Using AM05 in Quantum ESPRESSO 7.5, we calculate the change in volume per atom of 8 point defects in crystals that contain carbon one by one until a value of 7.5 %, within 0.3 %, is found. We begin from the distance to the site's neighbours of the candidates, taken from earlier calculations and given in the table that follows.

| candidate | crystal structure | defect | mean distance to neighbours (Å) |
|---|---|---|---|
| ZrNb3Si2C6 | P3m1 | 16.7% N | 1.794 |
| TaMo2C3 | P-6m2 | 16.7% S | 2.470 |
| TaNbC2 | P-6m2 | 25% O | 2.160 |
| GeSn3C2 | P6_3mc | 16.7% Ga | 2.148 |
| Nb6C5 | C2/m | 20% O | 2.282 |
| Ti2C | Fd-3m | 25% S | 2.284 |
| Si4Ge3C | P-43m | 25% Al | 2.040 |
| Zr6CN5 | P-3m1 | 20% S | 2.644 |

Earlier results for point defects in crystals that contain carbon show that those with a larger distance to the site's neighbours mostly have a larger change in volume per atom. We use this to guide the choice among the candidates. For Ti2C with 25% S, the first candidate, the calculation yields 6.1 %. To raise the value, the next candidate is TaMo2C3 with 16.7% S, with a larger distance to the site's neighbours, namely 2.470 Å. Its result is 5.4 %. Contrary to the rule of thumb, TaMo2C3 with 16.7% S takes us further from the target. The distance to the site's neighbours evidently does not decide the matter alone, and we continue. Since the value is too low, we choose Zr6CN5 with 20% S, which has a larger distance to the site's neighbours of 2.644 Å. The calculation yields 7.4 %. This value lies within the tolerance of the target, so this crystal is the one we were looking for.